Target: a Debye temperature of 480.22 K, within 20.00 K, among 8 crystals of space group I4/mmm. Candidates are run one by one with PET-MAD-S 1.6 in UPET. The mean atomic mass of each candidate is already known:

| candidate | mean atomic mass (u) |
|---|---|
| YSc2InN4 | 43.71 |
| Sc2InN3 | 41.13 |
| Sc2GaN3 | 33.61 |
| Sc2AlN3 | 26.49 |
| SrLaBi | 145.17 |
| ZnCdSn6Te8 | 119.43 |
| YNi2Si2 | 52.49 |
| LiHfGe | 86.02 |

Earlier results for crystals of space group I4/mmm show that those with a higher mean atomic mass mostly have a lower Debye temperature. This guides the choice here.

SrLaBi is run first and yields 179.77 K.

The result falls short, so the search moves to a lower mean atomic mass: LiHfGe (86.02 u) yields 343.73 K.

A straight line through the last two results puts the target at a mean atomic mass of about 36.78 u. Of those left, Sc2GaN3 comes nearest (33.61 u) and gives 790.82 K.

Above the target. A higher mean atomic mass is tried with YNi2Si2 (52.49 u), which gives 474.56 K.

With this result the search is complete: this crystal meets 480.22 K.